### Following the mean nearest-neighbour distance of Ta2NbVN4 (P3m1) as the pressure changes, up to the target value

The question here is at which pressure the mean nearest-neighbour distance of Ta2NbVN4 (P3m1) reaches 1.940 Å, within 0.001 Å, and we answer it with PBE calculations in Quantum ESPRESSO. Now, runs can be done at 0, 1.5, 3, 4.5 and 6 GPa, but not at any other setting.

The first run is at 0 GPa, and it comes out at 1.947 Å. The value so far is too high, and since pressure usually brings the atoms closer together, the next setting to try is 3 GPa, which gives 1.940 Å. So we have hit the target of 1.940 Å within the tolerance, and it took two runs in total.